### Finding the biaxial strain in the (0001) plane that gives Al5GaAs3P3 (P3m1) its target strain normal to the plane

For Al5GaAs3P3 (P3m1), we are looking for the biaxial strain in the (0001) plane that gives a strain normal to the plane of 1.1 % within 0.1 %. Each run is a PBEsol calculation in the unnamed code. Only -2, -1, +1 and +2 % are open to us as settings for the runs.

Starting from -1 %, we get 0.5 %.

So far the result is too low. Since a crystal that is stretched in a plane usually gets thinner across it, we moved to -2 % next, and that gave 1.1 %. This is close enough to the target of 1.1 %, and we stop after two runs.